**A target maximum zone-centre phonon frequency without LO shift among crystals of space group Pm**

Out of 9 crystals of space group Pm, one with a maximum zone-centre phonon frequency without LO shift of 731 cm⁻¹ is sought, within 20 cm⁻¹. Each candidate is calculated in turn with PBEsol in the unnamed code. Earlier calculations give the mean nearest-neighbour distance for each candidate, as listed below.

| candidate | mean nearest-neighbour distance (Å) |
|---|---|
| TaNbO5 | 1.92 |
| Ta3VS10 | 2.22 |
| In4SeS3 | 2.54 |
| Ca4ClF7 | 2.28 |
| Sc3Al5N8 | 1.92 |
| Ga2AsP | 2.38 |
| PdPt3TeS3 | 2.35 |
| Al2Ga4Sb3P3 | 2.43 |
| Ta2NbCN2 | 2.08 |

Among crystals of space group Pm, a larger mean nearest-neighbour distance mostly goes with a lower maximum zone-centre phonon frequency without LO shift, according to earlier results. The search uses this as a guide.

1. The first calculation, for TaNbO5, gives 829 cm⁻¹.
2. Too high. The search moves to a larger mean nearest-neighbour distance and takes Ta2NbCN2 (2.08 Å). Its result is 740 cm⁻¹.

That settles it: this is the crystal that was looked for.